At what strain along [100] under uniaxial stress does Si2GeN4 (Pm) reach a uniaxial stress of -3.56 GPa, within 0.80 GPa? To find out, I run calculations with PBEsol in VASP 6.6.1. For reference, the settings that can be run are -3, -1.5, +1.5 and +3 %. Values in between cannot be computed directly.

The first run, at +3 %, gives 8.11 GPa. The value so far is too high. Since more stretching needs more tensile stress, the next run moves to -1.5 %, which gives -3.79 GPa.

With this result inside the tolerance, the search is complete after two runs. Interpolated between the runs, -3.56 GPa exactly corresponds to roughly -1.41 %.